A target effective electron mass among crystals that contain gallium

Using r2SCAN in VASP, candidates from 12 crystals that contain gallium are calculated one after the other until one has an effective electron mass within 0.02 mₑ of 0.41 mₑ. The geometries used here come from an earlier relaxation with PBEsol.

Earlier calculations already give the minimum direct gap of every candidate, listed below.

| candidate | minimum direct gap (eV) |
|---|---|
| GaAgO2 (P6_3/mmc) | 2.353 |
| GaB2PN2 (Cm) | 1.434 |
| Al3GaO6 (R3) | 5.727 |
| Na2AlGaO4 (Pc) | 4.111 |
| AlGa2InSb4 (Pmm2) | 0.606 |
| Al3Ga2Sb2As3 (Cm) | 1.365 |
| Ga2O3 (R-3c) | 3.683 |
| AlGaInAs3 (Cm) | 1.071 |
| YAl2GaN4 (P2/m) | 1.905 |
| ScGaCu2O4 (P-3m1) | 2.044 |
| Ga2InBN4 (Pm) | 1.667 |
| AlGaIn3N5 (Cm) | 1.182 |

Within crystals that contain gallium, earlier results mostly pair a larger minimum direct gap with a larger effective electron mass. The selection follows this.

A first calculation on Al3Ga2Sb2As3 returns 0.27 mₑ.

Too low. Next is GaAgO2, which has a larger minimum direct gap (2.353 eV), giving 0.35 mₑ.

A linear estimate from the last two results places the target near a minimum direct gap of 3.094 eV. The closest remaining candidate is Ga2O3 (3.683 eV), which gives 0.25 mₑ.

So the rule of thumb fails for Ga2O3, whose result moved away from the target. Other factors besides minimum direct gap are at work, and the search continues. With the value too low, Al3GaO6 comes next for its larger minimum direct gap of 5.727 eV, and it gives 0.40 mₑ.

That matches the target within tolerance, and the search ends with this crystal.